Finding the strain along [1-100] under uniaxial stress that gives WS2 (P6_3/mmc) a chosen density

Let's find the strain along [1-100] under uniaxial stress at which the density of WS2 (P6_3/mmc) hits 7.59 g/cm³, within 0.01 g/cm³. We use VASP with r2SCAN+D3(BJ) for each run. Keep in mind that runs are possible only at -1, 0, +1 and +2 %, and at no other setting.

Starting at 0 %, we get 7.64 g/cm³. Here the physics tells us where to go: stretching a crystal usually lowers its density. Our value is too high, so we step to +2 % and get 7.54 g/cm³. Putting a straight line through the last two results puts the target at roughly +1.0 %. The closest setting is +1 %, and there we get 7.59 g/cm³. We can stop here. The run at +1 % gives 7.59 g/cm³, close enough to 7.59 g/cm³, and the search took three runs.